We seek the biaxial strain in the (010) plane at which the mean nearest-neighbour distance of Ga2B3N5 (Cm) equals 1.6266 Å to within 0.0020 Å. The calculations use PET-MAD-S 1.6 as implemented in UPET 0.3.1. Runs are limited to -1.5, -0.75, 0, +0.75 and +1.5 %, and no intermediate settings are available.

We begin at 0 %, which gives 1.6358 Å. So far the value is too high. It is known that stretching a crystal usually moves its atoms apart. The search therefore moves to -1.5 %, which gives 1.6188 Å. Drawing a straight line through the two most recent points gives about -0.81 % for the target. The closest setting we can use is -0.75 %, and it yields 1.6272 Å. This lies within the tolerance, and the search is complete after three runs in total.

All runs mentioned in this section appear in the table that follows, arranged in the order of their execution.

```
strain (%)  mean nearest-neighbour distance (Å)
0                                        1.6358
-1.5                                     1.6188
-0.75                                    1.6272
```